Screening crystals of space group Immm by density

I look among 11 crystals of space group Immm for one with a density of 5.006 g/cm³ within 0.300 g/cm³, calculating each candidate in turn with PBE in CP2K. I already have the mean atomic mass for every candidate, as listed here.

<table>
<tr><th>candidate</th><th>mean atomic mass (u)</th></tr>
<tr><td>Ta2NbC3</td><td>81.81</td></tr>
<tr><td>CuAg3Sn2</td><td>104.10</td></tr>
<tr><td>Sc4InN5</td><td>36.47</td></tr>
<tr><td>Ta2NbV2C5</td><td>61.67</td></tr>
<tr><td>AlW2N3</td><td>72.78</td></tr>
<tr><td>Li2PdO2</td><td>30.46</td></tr>
<tr><td>Ti3Mo2N5</td><td>40.55</td></tr>
<tr><td>Hf2NbC3</td><td>80.99</td></tr>
<tr><td>Ce2ZrO6</td><td>51.94</td></tr>
<tr><td>Zr2TiC3</td><td>44.39</td></tr>
<tr><td>CuPd3Sn2</td><td>103.37</td></tr>
</table>

For crystals of space group Immm, a higher mean atomic mass has mostly gone with a higher density in earlier results, and this guided my choice. My first calculation is for Ta2NbV2C5 and gives 9.804 g/cm³. To bring the value down, I pick Li2PdO2, with a lower mean atomic mass (30.46 u), and get 4.666 g/cm³. A linear estimate from the last two results points to a mean atomic mass near 32.53 u. The closest remaining candidate is Sc4InN5, at 36.47 u, which gives 5.111 g/cm³. So this crystal is the one I was looking for, found after three runs.